### Screening crystals that contain sulfur for a target band gap

The search covers 11 crystals that contain sulfur, with the goal of a band gap of 2.35 eV within 0.20 eV. One candidate at a time is calculated with HISS, run in the unnamed plane-wave code.

Earlier calculations provide the mean nearest-neighbour distance for every candidate. These values are collected in the following table.

| candidate | structure | mean nearest-neighbour distance (Å) |
|---|---|---|
| Lu3Sb2S | P-3m1 | 2.901 |
| ZnS | P3m1 | 2.334 |
| ZnS | P6_3mc | 2.334 |
| ZnS | wurtzite | 2.334 |
| Ga2CuAgTe2S2 | C2 | 2.426 |
| Sc3Sb2S | P-3m1 | 2.792 |
| Sn2Se3S | Fmm2 | 2.545 |
| HfS | NiAs type | 2.600 |
| ZnAg2SnS4 | I-4 | 2.404 |
| Al2Au2SeS3 | C2 | 2.308 |
| MgHg4S5 | I-4m2 | 2.516 |

Earlier results for crystals that contain sulfur show that those with a larger mean nearest-neighbour distance mostly have a smaller band gap. This trend guides the choice of the next candidate.

Starting with Lu3Sb2S, we obtain 0.00 eV.

The result lies below the target, so the next choice is HfS, with a smaller mean nearest-neighbour distance of 2.600 Å. This gives 0.00 eV.

Since the last result is too low, ZnS (P3m1) is chosen next for its smaller mean nearest-neighbour distance of 2.334 Å. The calculation gives 3.93 eV.

Joining the last two results with a straight line points to a mean nearest-neighbour distance of about 2.441 Å. Among those still untried, Ga2CuAgTe2S2 (2.426 Å) is nearest, and its result is 1.88 eV.

A straight line through the last two results puts the target at a mean nearest-neighbour distance of about 2.405 Å. Of the candidates left, ZnAg2SnS4 (2.404 Å) comes nearest, and it gave 2.30 eV.

That value is close enough to the target of 2.35 eV, so this crystal is the one sought.